Among 13 sheets that contain tin, we look for an energy above the bulk of 0.33 J/m² within 0.01 J/m², calculating one candidate after another with PET-MAD-S 1.6+D3(BJ) in UPET. For each candidate, the mean nearest-neighbour distance is known from earlier calculations and is shown below.

| candidate | form | mean nearest-neighbour distance (Å) |
|---|---|---|
| Pt2SnSe4S2 | single layer | 2.470 |
| PtSnSe2S2 | 3 layers | 2.480 |
| SnO2 | single layer | 2.092 |
| HfSnSe4 | single layer | 2.686 |
| TiSn4S10 | single layer | 2.526 |
| Sn3Se5S | single layer | 2.655 |
| Mg2SnBr6 | single layer | 2.712 |
| Sn4SeS7 | single layer | 2.579 |
| SnS2 | 2 layers | 2.571 |
| HfSnS4 | single layer | 2.555 |
| ZrSnS4 | 4 layers | 2.565 |
| Sn2Se3S | single layer | 2.648 |
| SnSe2 | 2 layers | 2.711 |

For sheets that contain tin, earlier results link a larger mean nearest-neighbour distance to a lower energy above the bulk in most cases. Candidates are picked with this in mind. The first result, for Pt2SnSe4S2, is 0.37 J/m². Too high. The next choice is Sn2Se3S, whose mean nearest-neighbour distance of 2.648 Å is larger, and its result is 0.30 J/m². Linear estimate from the last two results: a mean nearest-neighbour distance of about 2.572 Å. The nearest remaining candidate, SnS2 at 2.571 Å, gives 0.31 J/m². The straight line through the last two results reaches the target at a mean nearest-neighbour distance of about 2.417 Å. Next is PtSnSe2S2, whose mean nearest-neighbour distance of 2.480 Å is nearest, and the result is 0.35 J/m². A linear estimate from the last two results gives a mean nearest-neighbour distance of about 2.526 Å. The closest remaining candidate is TiSn4S10, at 2.526 Å, which yields 0.32 J/m². The result is close enough to 0.33 J/m², and this crystal completes the search.